Let's find which of 15 crystals of three elements reaches an elastic constant C44 of 111.33 GPa, within 4.00 GPa. The elastic constant C44 of each candidate comes from r2SCAN in VASP 6.6.1, one at a time.

Earlier calculations give us the volume per atom for each candidate. They are collected here:

| candidate | structure | volume per atom (Å³) |
|---|---|---|
| BeSnAs2 | I-42d | 22.3 |
| CaSnO3 | cubic perovskite | 13.0 |
| CdPb2Se3 | P-3m1 | 27.2 |
| Sn2SbCl | P-6m2 | 30.6 |
| AlCuTe2 | I-42d | 27.4 |
| Y2PN | P4/mmm | 19.0 |
| CsCdI3 | cubic perovskite | 42.8 |
| MnRu2Sn | Heusler | 14.9 |
| GeSnS2 | P4/mmm | 22.2 |
| Al4Ni3Ag | P4/mmm | 12.8 |
| Y3GaN4 | R-3m | 13.3 |
| ScNiP | half-Heusler | 15.1 |
| ZrMoC2 | P4/mmm | 11.6 |
| Sc3PbC | Pm-3m | 18.9 |
| RbCaF3 | cubic perovskite | 17.7 |

Among crystals of three elements, a larger volume per atom has mostly gone with a lower elastic constant C44 in earlier results, so we can use the volume per atom as a guide.

First we calculate CdPb2Se3. The result is 28.36 GPa.

The value is below the target, so we move to ZrMoC2, with its smaller volume per atom of 11.6 Å³. It gives 171.26 GPa.

Fitting a straight line through the last two results gives a volume per atom near 18.1 Å³. We pick RbCaF3, at 17.7 Å³, the nearest one left, and get 20.38 GPa.

A linear estimate from the last two results points to a volume per atom of roughly 14.0 Å³. So we take Y3GaN4, whose volume per atom is 13.3 Å³, and get 83.19 GPa.

We're under the target, so the next candidate should have a smaller volume per atom. Al4Ni3Ag has 12.8 Å³, and it comes out at 110.13 GPa.

That is within the tolerance, so this crystal is the one we were looking for, found after five runs.